### The pressure at which W3MoSe8 (Pmm2) reaches a chosen density

The aim of this search is to find the pressure at which the density of W3MoSe8 (Pmm2) reaches 9.365 g/cm³, within 0.040 g/cm³. The question is answered with PBE+D3(BJ) calculations in VASP. It should be kept in mind that the runs are restricted to the settings 0, 1.5, 3 and 6 GPa.

The search begins at 6 GPa, where the result is 9.693 g/cm³. So far the value is too high. Since pressure raises the density, the next setting should lie on the side that corrects this, and 1.5 GPa was chosen. It gave 9.163 g/cm³. Drawing a straight line through the last two runs places the target near 3.2 GPa. The closest setting that can be used is 3 GPa, and there the result is 9.362 g/cm³. This meets the target: at 3 GPa the result is 9.362 g/cm³, close enough to 9.365 g/cm³. The search took three runs.